### Which pressure gives PbTiO3 (P4mm) the shear modulus we want

Using PBEsol in Quantum ESPRESSO 7.5, we look for the pressure at which PbTiO3 (P4mm) reaches a shear modulus of 72 GPa, allowing 2 GPa either way. Runs can only be done at the following settings: 0, 4, 8 and 12 GPa.

The first run, at 12 GPa, gives 90 GPa.

With the first run at one end of the range and its value too high, the remaining choices all lie on one side. Running 4 GPa gives 71 GPa. This is close enough to the target of 72 GPa, which ends the search after two runs.